For FeCo2Ni (P4/mmm), the biaxial strain in the (100) plane is adjusted until the Fermi velocity comes to 3.103 ×10⁵ m/s, within 0.006 ×10⁵ m/s. The Fermi velocity is calculated with PBE in FLEUR. Geometries were taken from a PBEsol relaxation done beforehand. Runs are available only at -1, -0.5, 0, +0.5 and +1 %.

Starting at 0 %, the calculation gives 3.120 ×10⁵ m/s. This is too high. One run does not show which way to go, so a second run is made at +1 %. It gives 3.163 ×10⁵ m/s.

A straight line through the last two runs reaches the target at about -0.40 %. The nearest available setting is -0.5 %. It gives 3.091 ×10⁵ m/s. The result for -0.5 % lies on one side of 3.103 ×10⁵ m/s, and the result for 0 % lies on the other. No setting lies between -0.5 % and 0 %. Neither result is close enough. The nearer result belongs to -0.5 % and is 3.091 ×10⁵ m/s. A linear estimate for the target setting is about -0.29 %.

The table below lists all runs described above, in the order in which they were made.

```
strain (%)  mean Fermi velocity (×10⁵ m/s)
0                                    3.120
1                                    3.163
-0.5                                 3.091
```